### Finding a chosen formation energy among crystals that contain magnesium

Among 13 crystals that contain magnesium, one is wanted with a formation energy of −0.5013 eV/atom, give or take 0.0600 eV/atom. The formation energy comes from PBE+D3(BJ) calculations in GPAW 26.7.0, run for one candidate at a time.

Here are the candidates together with their volume per atom, as found in earlier calculations.

| candidate | volume per atom (Å³) |
|---|---|
| MgSnN2 (P3m1) | 14.018 |
| MgHg2Te3 (P3m1) | 34.284 |
| Mg2PBr (R3m) | 26.468 |
| MgSbSe3 (R-3) | 25.669 |
| MgSn5O6 (Pm) | 18.026 |
| MgBr2 (CdI2 type) | 26.351 |
| MgSnO2 (P4mm) | 17.048 |
| Mg2BiBr (R3m) | 32.370 |
| MgZnO2 (Cmmm) | 12.514 |
| MgB2Br8 (P-3m1) | 30.286 |
| MgGeO3 (P4mm) | 11.473 |
| MgGeBr6 (R3) | 28.322 |
| MgCdCl4 (C2/m) | 23.456 |

For crystals that contain magnesium, earlier results point to a simple pattern: the volume per atom and the formation energy tend to rise together. A larger volume per atom mostly means a higher formation energy, and the choice follows from that.

The first candidate is MgGeBr6, and its formation energy comes out as −1.0895 eV/atom. Since the result is below the target, a crystal with a larger volume per atom comes next. MgHg2Te3, at 34.284 Å³, gives −0.3379 eV/atom. A linear estimate from the last two results points to a volume per atom of about 32.988 Å³. Mg2BiBr, at 32.370 Å³, is the nearest of those left, and its result is −0.4806 eV/atom. The result falls within the tolerance, so this crystal is the answer and no more candidates need checking.